Finding the strain along [1-100] under uniaxial stress that gives Li2ZnCdP2 (R3m) a target minimum direct gap

This brief looks for the strain along [1-100] under uniaxial stress at which Li2ZnCdP2 (R3m) has a minimum direct gap of 0.872 eV, to within 0.004 eV. The calculations use PBE and are run with VASP. For reference, the available settings are -4.5, -3, -1.5 and 0 %, and no others.

A first run is made at 0 %. The result is 0.885 eV.

A value above the target at the outermost setting leaves settings on one side only. The next, -3 %, yields 0.835 eV.

The target lies between the results at -3 % and 0 %, so the next run is at -1.5 %, between the two. It gives 0.865 eV.

Neither -1.5 % nor 0 % gives a result within the tolerance, although the target of 0.872 eV lies between them and they are neighbours. The closer of the two is -1.5 %, at 0.865 eV. Linear interpolation puts the target at about -1.0 %.